We want to find the biaxial strain in the (111) plane at which AlF3 (ReO3 type) has a minimum direct gap of 10.678 eV, allowing 0.010 eV either way. Each run is a calculation with HSE06@PBE in GPAW. The geometry of each crystal comes from an earlier relaxation with PBEsol, a separate method. Runs are available at -0.75, 0, +0.75 and +1.5 % and at no other settings.

A first calculation at 0 % yields 10.795 eV. We are above the target, so we need a second point to see the trend. At +0.75 % we get 10.676 eV. That result is close enough to 10.678 eV, and we can stop. If we interpolate between our runs, the setting that gives exactly 10.678 eV is about +0.737 %.